## On the biaxial strain in the (001) plane at which Nd2BiO2 (I4/mmm) attains a set density

For Nd2BiO2 (I4/mmm), the biaxial strain in the (001) plane is varied until the density equals 8.450 g/cm³ within 0.010 g/cm³. All runs use PBEsol in VASP. The available settings are limited to -1, 0, +1 and +2 %.

The search begins at 0 %, which gives 8.361 g/cm³.

So far the result is too low. It is known that stretching a crystal usually lowers its density. The next setting was therefore −1 %, which gave 8.448 g/cm³. This is within the tolerance of the target, and the search ends.